The target is an effective electron mass of 0.13 mₑ, within 0.02 mₑ. The candidates are 11 crystals of four elements. They are calculated one after the other with PBEsol in the unnamed plane-wave code.

Below are the candidates with their band gap, taken from earlier calculations.

```
candidate   structure  band gap (eV)
Mg2Ge2Sb3P         C2          0.514
Sr2TiSnO6        Pmm2          2.310
HfZnCu2Se4        I-4          1.014
LaYSi2O7           C2          4.752
Mg6TeSeS4        P3m1          1.159
K4I2BrCl       I4/mmm          3.552
Mg2GeSnAs4        I-4          0.594
Al6Sb3As2P       P31m          0.300
ZnCd3HgS5          Cm          0.715
Ba2CaTi3O9       Cmmm          1.814
GaIn2B5N8          Pm          0.849
```

For crystals of four elements, band gap and effective electron mass mostly rise together in earlier results. A larger band gap thus points to a larger effective electron mass. This rule is limited to crystals of four elements. We start with K4I2BrCl, which gives 0.32 mₑ. The result is above the target, so we pick a crystal with a smaller band gap. This is Sr2TiSnO6, with 2.310 eV. It yields 1.16 mₑ. Sr2TiSnO6 does not follow the rule of thumb. Its result lies further from the target. The band gap is clearly not the only factor, and the search goes on. Since the result is too high, the next choice is Al6Sb3As2P, with a smaller band gap of 0.300 eV. The calculation gives 0.12 mₑ. The result matches the target within the tolerance. The search ends with this crystal after three runs.